### Matching a set substitution energy: survey of point defects in crystals that contain lithium

We require a crystal, from 12 point defects in crystals that contain lithium, whose substitution energy is 1.50 eV (tolerance 0.20 eV). Each candidate is calculated in turn with the unnamed code at the PBEsol level. Earlier calculations give the following values of change in volume per atom for the candidates.

```
candidate   crystal structure                                                                defect  change in volume (%)
Li2FeCoO4                R-3m                                            Cd-doped, cell of 32 atoms                   5.0
Li3P                 P6_3/mmc    As-doped, +2% biaxial strain in the (0001) plane, cell of 72 atoms                   0.2
LiHg3                P6_3/mmc  Ag-doped, +1.2% biaxial strain in the (0001) plane, cell of 24 atoms                   0.1
Li2NbBiO6                  R3                                            Pb-doped, cell of 70 atoms                   2.3
Li7TaO6                    R3                                            Na-doped, cell of 28 atoms                   3.6
LiLa2FeO6                 R-3                                             S-doped, cell of 40 atoms                   3.8
LiLaTi2O6                Pmm2                                            Nb-doped, cell of 40 atoms                   0.8
LiScS2                   R-3m                                             O-doped, cell of 52 atoms                  -0.7
Li4MgHg2Ge                R3m                                            Ag-doped, cell of 32 atoms                  -1.0
Li2NbOsO6                 R-3                                            Te-doped, cell of 40 atoms                   0.1
Li7Mg                   P-6m2                                            Ag-doped, cell of 48 atoms                  -2.0
BaLiP                   P-62m                                            Ge-doped, cell of 27 atoms                   0.9
```

In point defects in crystals that contain lithium, earlier calculations show the substitution energy tending to be higher when the change in volume per atom is larger. Candidates are chosen with this in mind.

Pb-doped Li2NbBiO6 was calculated first and gives 1.16 eV.

This is below the target, so a crystal with a larger change in volume per atom was chosen next: Na-doped Li7TaO6, whose change in volume per atom is 3.6 %. It gives 1.41 eV.

That matches the target of 1.50 eV, so this is the crystal being looked for.